A target effective hole mass among crystals that contain sulfur

For a set of 9 crystals that contain sulfur, the task is to find one with an effective hole mass of 0.30 mₑ, within 0.02 mₑ. Candidates are calculated one by one with PBE+D3 in VASP.

For each candidate, the band gap was already available from earlier calculations:

```
candidate          band gap (eV)
Al4TeSe2S (P3m1)            0.86
In2SeS (P-6m2)              0.45
Ga3InS4 (P3m1)              1.22
CdS (P6_3mc)                1.13
Be3CdSeS3 (R3m)             0.86
Ga4TeSeS2 (P3m1)            0.38
SiGeS4 (I-4)                2.21
Cd3Sn3Se5S (P3m1)           0.45
Al2SeS (P-6m2)              1.27
```

The choice was guided by earlier results for crystals that contain sulfur, among which those with a larger band gap mostly also have a larger effective hole mass.

The first candidate is Al2SeS, and its effective hole mass comes out as 0.56 mₑ. The value lies above the target. The next candidate, Al4TeSe2S, has a smaller band gap of 0.86 eV and gives 0.31 mₑ. This is within the tolerance, and the search ended after two runs with this crystal.